The question is which of 14 crystals that contain gold has a Young's modulus of 116.4 GPa, within 4.0 GPa. The Young's modulus is calculated for one candidate at a time with PBEsol in CP2K. The table below lists the formation energy of each candidate, as known from earlier calculations.

```
candidate      structure  formation energy (eV/atom)
Al2CuAuS4            I-4                       -0.74
CaAuAs      half-Heusler                       -0.73
AgAuPb2          Heusler                        0.10
ZrCu2Au          Heusler                       -0.34
AuPdSn8             C222                       -0.15
Al2Au       antifluorite                       -0.51
AuSn           CsCl type                       -0.03
ScAuO2              R-3m                       -2.27
AuPd2Sn           P4/mmm                       -0.28
AuSn                R-3m                       -0.09
LiCdAuSn           F-43m                       -0.25
AuSn              P4/mmm                       -0.03
AlCd2AuSe4         I-42m                       -0.49
AuSn                Cmmm                       -0.02
```

Earlier results for crystals that contain gold suggest that a higher formation energy usually goes with a lower Young's modulus, and we use that to guide the choice.

Starting with AuPdSn8, the calculated Young's modulus is 56.0 GPa.

That is too low, so the next candidate should have a lower formation energy: Al2CuAuS4, with -0.74 eV/atom. It gives 71.0 GPa.

This is too low. Going to a lower formation energy leads to ScAuO2, at -2.27 eV/atom, which gives 117.8 GPa.

So this is the one, and the search ends after three runs.